The task was to find the biaxial strain in the (0001) plane that brought the minimum direct gap of GaSe (P6_3/mmc) to 1.236 eV, within 0.060 eV. Each run was a PBE+D3(BJ) calculation done in CP2K 2026.2. We restricted ourselves to -2.4, -1.2, 0, +1.2 and +2.4 %, because no calculations could be carried out at any other setting.

At 0 %, the first calculation gave 0.775 eV. That was too low. To learn which way the value changed, we ran a second calculation at -2.4 %, which gave 1.346 eV. Between -2.4 % and 0 % the value had crossed the target. A run at -1.2 %, between the two, gave 1.058 eV. Neither -2.4 % nor -1.2 % gave a result within the tolerance, although the target of 1.236 eV fell between them, and no setting lay between these two. The best we could do was -2.4 %, at 1.346 eV. Drawing a straight line between the two results, we estimated that the target would be reached at about -1.9 %.

The runs described so far are gathered in the following table, in the order in which they were done.

```
strain (%),minimum direct gap (eV)
0,0.775
-2.4,1.346
-1.2,1.058
```